Calculations with VASP, using PBEsol, are employed to determine the biaxial strain in the (001) plane at which the minimum direct gap of HfTiO4 (C2/m) equals 2.993 eV to within 0.004 eV. Calculations are, however, available only at -1.6, -0.8, 0, +0.8 and +1.6 %, so the answer must be drawn from these settings alone.

At 0 %, the calculation yields 2.975 eV. The result lies below the target, but one run cannot indicate the direction to move. A second run at +0.8 % gives 2.962 eV. A linear estimate from the last two points places the target near −1.11 %, so the next run is at −0.8 %, the closest setting available. It gives 2.995 eV. As this is within the tolerance of the target, the search is complete, having required three runs in all.